Tuning the mean nearest-neighbour distance of PdIrGe (P4/nmm) by adjusting the thickness of a film with (100) faces

The question is simple: for which thickness of a film with (100) faces does the mean nearest-neighbour distance of PdIrGe (P4/nmm) come to 2.4530 Å, within a margin of 0.0020 Å? Calculations with r2SCAN in VASP 6.6.1 supply the answer. Any answer has to come from a short list, since runs are available at 3.8, 5.8, 7.7 and 9.6 Å and nowhere in between.

Starting at 3.8 Å, we obtain 2.4894 Å. The search began at an extreme setting, and the result came out too high. That leaves settings on one side only. Trying 7.7 Å next gives 2.4470 Å.

The runs at 3.8 Å and 7.7 Å fall either side of the target, so 5.8 Å, lying between them, comes next. The result is 2.4533 Å. This falls within the tolerance of the target, and the search ends after three runs.

Below, the runs are listed one by one, in the same order as they were performed.

| thickness (Å) | mean nearest-neighbour distance (Å) |
|---|---|
| 3.8 | 2.4894 |
| 7.7 | 2.4470 |
| 5.8 | 2.4533 |